The goal is a crystal with a density of 6.84 g/cm³, within 0.40 g/cm³. The candidates are 12 crystals that contain copper. We compute them one after another with PBE in VASP. The table below lists the known mean atomic mass of each candidate.

| candidate | structure | mean atomic mass (u) |
|---|---|---|
| Al2Cu3 | P-6m2 | 48.9 |
| Ta5Cu | P-6m2 | 161.4 |
| CuAs3 | Cu3Au type | 72.1 |
| Al3Cu | Cu3Au type | 36.1 |
| CuSbSe4 | P4mm | 83.5 |
| CuOs | Fd-3m | 126.9 |
| BaCu | rock salt | 100.4 |
| Cu3AgPd4Pt2Ir2 | P1 | 124.9 |
| Cu5SnO2 | P4/mmm | 58.6 |
| CuPb | WC type | 135.4 |
| Mg13Cu3 | Cm | 31.7 |
| Cu4Mo | P-3m1 | 70.0 |

Earlier results for crystals that contain copper show that a higher mean atomic mass mostly goes with a higher density. This trend guides the choice of candidates.

We start with Al3Cu, which gives 3.96 g/cm³. The result undershoots. A higher mean atomic mass should help, so we take Cu4Mo (70.0 u). It returns 8.13 g/cm³. Fitting a straight line to the last two results gives a mean atomic mass of about 59.5 u. Of the candidates left, Cu5SnO2 lies closest with 58.6 u. The calculation returns 6.53 g/cm³. The target, 6.84 g/cm³, is thus met by this crystal. In total the search took three runs.